This search covers 10 crystals of 5 elements and targets a band gap of 4.50 eV within 0.10 eV. The band gap is calculated for each candidate in turn, with rSCAN in GPAW 26.7.0. Structural relaxation was done separately, with r2SCAN. Each candidate's mean atomic mass is already available, as shown below.

| candidate | mean atomic mass (u) |
|---|---|
| CsRbPdBr5F (Imm2) | 82.59 |
| SrCaTiSnO6 (Pmmm) | 39.03 |
| CaZrHfPbO6 (F-43m) | 61.30 |
| CoNi2PdSi2Ge2 (Pmm2) | 60.52 |
| LiLaCdSbAs (Pmmm) | 90.99 |
| CsRbPdBr5Cl (Imm2) | 84.42 |
| ScAl2Ga2InN6 (Cm) | 36.44 |
| Mg2Cd2Te2SeS (Pmm2) | 79.96 |
| LaYScAlO6 (R3) | 39.57 |
| Cs4Ca4SbAs2P (I4mm) | 82.88 |

Earlier results for crystals of 5 elements show that those with a higher mean atomic mass mostly have a smaller band gap, which guides our choice among them.

The first result, for CaZrHfPbO6, is 3.60 eV. The value is too low, and LaYScAlO6, having a lower mean atomic mass of 39.57 u, is therefore examined. It gives 4.54 eV. This crystal fits the search, and no further candidates need to be checked.